One of 13 crystals that contain manganese is wanted with a mean nearest-neighbour distance of 2.37 Å, within 0.03 Å. Candidates are calculated one at a time with PBEsol, using VASP.

The table below lists the mean atomic mass of each candidate, which is already known.

```
candidate,structure,mean atomic mass (u)
MnCoTe2,P-3m1,92.3
Mn4AlGaB4,Cmmm,36.0
MnZnO3,I4/mcm,33.7
BaMnSbF,P4/nmm,83.3
MnHgSeS,Cm,91.6
Mn2Fe3,Fmmm,55.5
NbMnC2,Amm2,43.0
MnCrInCu,P4mm,71.3
MnFeP2O6,R3m,26.9
MnCoB2,P2_1/m,33.9
VMnGaNi,F-43m,58.6
MnFe2Ni5Pt4,Pmm2,103.4
MnZnCdTe3,Imm2,102.6
```

Earlier results for crystals that contain manganese offer a useful guide: among them, a higher mean atomic mass mostly goes with a larger mean nearest-neighbour distance. That pattern shapes the choice of which candidate to try.

First in line is Mn4AlGaB4, with a calculated mean nearest-neighbour distance of 1.99 Å.

That is too low, so the next candidate should have a higher mean atomic mass: MnCrInCu, with 71.3 u. It gives 2.63 Å.

A linear estimate places the target at a mean atomic mass of around 57.0 u, so the next candidate is Mn2Fe3, whose mean atomic mass is 55.5 u. It gives 2.39 Å.

This is within the tolerance of the target value, so this crystal is the answer.